## Finding a crystal with a set mean nearest-neighbour distance among crystals that contain cobalt

Among 12 crystals that contain cobalt, we look for one with a mean nearest-neighbour distance of 2.458 Å, to within 0.010 Å. Calculations use PET-MAD-S 1.6 in UPET 0.3.1, one candidate per run. The mean atomic mass of each candidate is already known and listed below:

```
candidate	structure	mean atomic mass (u)
TiCo	WC type	53
CoSbS	Pmn2_1	71
CoIrRu2Si8	R3m	56
CoNiSi2	P2_1	43
Ta2Co	I4/mcm	140
Y2CoAgSb2	R3m	98
AlCo	P2_13	43
CoPdGe2	Pmn2_1	78
AlGaCo2	P4/mmm	54
TiCoNiSi6	P3m1	37
TaCo6W	P-6m2	90
Al4Co3Ru	Im-3m	48
```

Earlier results for crystals that contain cobalt show that those with a higher mean atomic mass mostly have a larger mean nearest-neighbour distance. We use this to guide the choice.

1. For Y2CoAgSb2, the first crystal calculated, the mean nearest-neighbour distance is 2.721 Å.
2. That result is too high, so a crystal with a lower mean atomic mass comes next: TiCoNiSi6, whose mean atomic mass is 37 u. It gives 2.313 Å.
3. Drawing a straight line through the two latest results gives a mean atomic mass of about 59 u. We take CoIrRu2Si8, at 56 u the closest of those left, and get 2.383 Å.
4. The linear estimate from the last two results points to a mean atomic mass near 76 u. The nearest remaining crystal is CoPdGe2 (78 u), which gives 2.390 Å.
5. That's too low, so next is a crystal with a higher mean atomic mass: TaCo6W, at 90 u. It gives 2.460 Å.

The value is within the tolerance, so the search ends with this crystal after five runs.